The band gap of CsSnBr3 (cubic perovskite) as a function of biaxial strain in the (001) plane

At which biaxial strain in the (001) plane does CsSnBr3 (cubic perovskite) reach a band gap of 0.51 eV, within 0.01 eV? We answer this with r2SCAN calculations in VASP 6.6.1. Prior to these calculations, each structure was relaxed using PBEsol. The available settings are 0, +0.8, +1.6 and +2.4 %, and runs are limited to these.

A first run at +1.6 % returns 0.62 eV. The value is above the target. With only one point, the direction is unclear, so we try +0.8 % and get 0.57 eV. Drawing a straight line through the last two points puts the target near −0.16 %. We run the closest available setting, 0 %, and get 0.51 eV. The target of 0.51 eV is thus met within the tolerance after three runs.